## Matching a target formation energy within crystals that contain gallium

The aim was to identify which of 11 crystals that contain gallium had a formation energy of -0.17 eV/atom within 0.04 eV/atom. Candidates were calculated one after the other with LDA in GPAW 26.7.0. Prior calculations supplied the volume per atom for the candidates, which is tabulated as follows.

```
candidate      structure  volume per atom (Å³)
GaAlN2             I-42d                  10.9
AlGa2As2P           Imm2                  21.6
Al3GaO6               Cm                   9.6
LaGa2             P6/mmm                  22.6
Ga2CoRu           P4/mmm                  12.2
Ga2CdS4           spinel                  19.4
Al3Ga2SbAs2P2         Cm                  22.4
GaTe           NiAs type                  24.0
La2GaInAg4          R-3m                  21.1
Ga2In2SbP3          Amm2                  24.2
Ga3As2P            I-4m2                  21.5
```

For crystals that contain gallium, earlier results indicated that the formation energy was mostly higher when the volume per atom was larger. The choice of candidates followed this trend.

First, -0.33 eV/atom was obtained for La2GaInAg4. As the result was too low, Al3Ga2SbAs2P2 followed, with a larger volume per atom of 22.4 Å³. It gave -0.37 eV/atom. The calculation for Al3Ga2SbAs2P2 departed from the rule of thumb and moved the result away from the target, showing that more than the volume per atom mattered. We continued the search. As the result was too low, GaTe followed, with a larger volume per atom of 24.0 Å³. It gave -0.23 eV/atom. Since the value fell short of the target, the next candidate was chosen with a larger volume per atom. The calculation for Ga2In2SbP3 (24.2 Å³) yielded -0.19 eV/atom. This crystal was therefore identified as the one sought, and the search ended after four runs.